Using PET-OMat-S in UPET, we searched for the biaxial strain in the (001) plane that brings the mean nearest-neighbour distance of AlSb (zinc blende) to 2.703 Å, with a tolerance of 0.003 Å. Our runs are restricted to 0, +1.5, +3 and +4.5 %, which means any answer must come from among these points.

Our starting point was 0 %, where the calculation gave 2.698 Å.
Since stretching a crystal usually moves its atoms apart, and the value found so far was too low, the search shifted to +1.5 %, where the result was 2.711 Å.
The search ended without a setting that meets the tolerance. The target of 2.703 Å lies between the results for the neighbouring settings 0 % and +1.5 %, but neither comes close enough, and the nearer of the two is 0 % with 2.698 Å. A straight line between the two results reaches the target at about +0.6 %.